Task: find, among 11 crystals of space group Pmm2, a crystal whose transverse speed of sound is 4.689 km/s (tolerance 0.100 km/s). Method: PET-MAD-S 1.6, program: UPET, one candidate per run.

The candidates, with their known mean atomic mass:

| candidate | mean atomic mass (u) |
|---|---|
| GaIn3As2N2 | 74.01 |
| AlGa3SbP3 | 56.35 |
| AlAg6Bi | 110.40 |
| GaIn3Sb2As2 | 100.94 |
| Si5Ge2Pb5 | 110.14 |
| Ti3Mo5N8 | 45.96 |
| YSc2InN4 | 43.71 |
| Mg2Cd4Te5Se | 101.27 |
| Mg3Zn5Te8 | 88.79 |
| Ti3WSi4 | 54.97 |
| Al2Ga2SbAs3 | 67.49 |

For crystals of space group Pmm2, earlier results indicate that the transverse speed of sound is mostly lower where the mean atomic mass is higher. The choice of candidates follows this trend. For GaIn3Sb2As2, the first candidate, the calculated transverse speed of sound is 2.099 km/s. Too low, so a lower mean atomic mass is chosen: YSc2InN4, at 43.71 u. Result: 4.625 km/s. This crystal meets the target 4.689 km/s within the tolerance, so it is the one sought. The search ends after two runs.